Tuning the lattice parameter a of CuSbS2 (Pnma) by share of Cu replaced by Ag

The aim is to find the share of Cu replaced by Ag that brings the lattice parameter a of CuSbS2 (Pnma) to 6.110 Å, to within 0.003 Å. Calculations use PBEsol in VASP 6.6.1. Runs can only be done at 0, 25, 50, 75 and 100 %.

We start at 0 % and obtain 6.011 Å.

Because the first run already sat at one end of the range and came out too low, the search can only move to one side. With 50 %, the result is 6.102 Å.

The step went the right way but not far enough, so we go on to 75 %. It gives 6.117 Å.

No setting reaches the target. 50 % and 75 % are neighbours, and 6.110 Å lies between their results, yet neither falls within the tolerance. The closest is 75 %, with 6.117 Å, and a straight line between the two results meets the target at about 63 %.